Goal: pick, from 14 crystals with the Heusler structure, a crystal with a longitudinal speed of sound of 4.26 km/s within 0.10 km/s. The longitudinal speed of sound comes from PET-OMat-S runs in UPET 0.3.1, one candidate at a time.

Earlier calculations give the mean nearest-neighbour distance of each candidate, as listed below.

| candidate | mean nearest-neighbour distance (Å) |
|---|---|
| In2CoCu | 2.7542 |
| Ac2ZnPb | 3.5162 |
| MnGaCo2 | 2.4641 |
| CdCu2Pb | 2.8940 |
| Ac2ZnSn | 3.4762 |
| KNa2Bi | 3.4553 |
| VCo2Pb | 2.6566 |
| TiMn2Mo | 2.5750 |
| InNi2Sn | 2.7364 |
| Fe2CoRh | 2.5420 |
| Ac2ZnGe | 3.3731 |
| Li2TlPb | 3.0532 |
| KNa2P | 3.1477 |
| LuMnRh2 | 2.7662 |

Among crystals with the Heusler structure, those with a larger mean nearest-neighbour distance mostly have a lower longitudinal speed of sound, according to earlier results. We use this to choose the next candidate. The search begins with Ac2ZnGe. Its longitudinal speed of sound comes out at 2.95 km/s. The value undershoots, so we select Li2TlPb, whose mean nearest-neighbour distance of 3.0532 Å is smaller. This gives 2.49 km/s. The value for Li2TlPb goes the wrong way despite its mean nearest-neighbour distance. The rule of thumb has limits, and the search carries on. To raise the value, we pick a crystal with a smaller mean nearest-neighbour distance, Fe2CoRh at 2.5420 Å. It gives 5.14 km/s. Fitting a straight line to the last two points gives a mean nearest-neighbour distance of roughly 2.7118 Å. Of the remaining crystals, InNi2Sn comes closest at 2.7364 Å. It yields 3.98 km/s. From the last two results, a linear estimate gives a mean nearest-neighbour distance of about 2.6895 Å. The closest candidate left is VCo2Pb (2.6566 Å), which gives 4.17 km/s. This crystal meets the target of 4.26 km/s, so the search ends after five runs.